Finding the pressure that gives Al2GaInO6 (R3) a chosen mean nearest-neighbour distance

We want the mean nearest-neighbour distance of Al2GaInO6 (R3) at 1.929 Å, within 0.001 Å. Calculations with BLYP+D3 in SIESTA tell us which pressure achieves this. We treat the settings as a discrete list: 0, 2, 4 and 6 GPa. A run at any value outside this list is not possible.

At 0 GPa, our first run yields 1.939 Å. The last value is too high, and pressure usually brings the atoms closer together. So we step to 2 GPa, where the calculation returns 1.934 Å. A straight line through the last two runs reaches the target at about 4.0 GPa. The nearest available setting is 4 GPa, which gives 1.928 Å. The result matches 1.929 Å within the tolerance, which ends the search.

The table below lists every run described above, in the order in which we made them.

```json
[
  {"pressure (GPa)": 0, "mean nearest-neighbour distance (Å)": 1.939},
  {"pressure (GPa)": 2, "mean nearest-neighbour distance (Å)": 1.934},
  {"pressure (GPa)": 4, "mean nearest-neighbour distance (Å)": 1.928}
]
```